The question is which biaxial strain in the (0001) plane brings the strain normal to the plane of PdIr (R-3m) to 0.9 %, within 0.2 %. Each run uses r2SCAN in VASP 6.6.1. Runs can be made at -2.4, -1.2, +1.2 and +2.4 % and at no other settings.

At +2.4 %, the result is −1.6 %. The value so far is too low. Since a crystal that is stretched in a plane usually gets thinner across it, the next run uses −1.2 %, which gives 0.9 %. This is within tolerance. Result: 0.9 % at −1.2 %, after two runs.